We searched among 14 crystals of space group Fm-3m for one with a band gap of 4.6 eV, within 0.1 eV, calculating the band gap with HSE06@PBE in GPAW 26.7.0 for one candidate at a time. All calculations were performed on structures that had previously been relaxed with PBEsol.

Each candidate's mean atomic mass was known beforehand and is given in the table below.

| candidate | mean atomic mass (u) |
|---|---|
| Ba2NaClO6 | 42.9 |
| K3Bi | 81.6 |
| TaAlGe2O6 | 44.9 |
| ZnWPb2O6 | 76.0 |
| Sr2HfPbO6 | 65.7 |
| Mg2ZrHfO6 | 41.4 |
| Na6BrClO2 | 28.5 |
| Cs2LiSbI6 | 115.6 |
| K2LaAgCl6 | 53.8 |
| Na2LiTlF6 | 37.1 |
| Cs3Bi | 151.9 |
| Rb3Sb | 94.5 |
| Cs2LiBiBr6 | 96.1 |
| Cs2TeI6 | 128.3 |

Earlier results for crystals of space group Fm-3m show that those with a higher mean atomic mass mostly have a smaller band gap, and this trend guided the choice among the candidates.

We began with Cs2LiBiBr6, for which the calculation yields 3.7 eV. This is below the target, so we turned to a crystal with a lower mean atomic mass, namely ZnWPb2O6 (76.0 u), which gives 3.8 eV. The value falls short of the target, and we therefore selected K2LaAgCl6, whose mean atomic mass of 53.8 u is lower. Its calculation gives 4.6 eV. This candidate is accordingly the crystal in question, which brought the search to an end.